The density of LiAlO2 (R-3m) as the share of Al replaced by Ga is varied

Using PBEsol in VASP, we searched for the share of Al replaced by Ga at which LiAlO2 (R-3m) has a density of 4.516 g/cm³, within 0.080 g/cm³. Only 0, 33.3, 66.7 and 100 % are available as settings for the runs.

The first run, at 100 %, gives 5.094 g/cm³. An extreme setting was tried first. It gave a value that was too high, which left settings on one side only. The second run, with 66.7 %, gave 4.560 g/cm³. This meets the target within the tolerance. The search required two runs.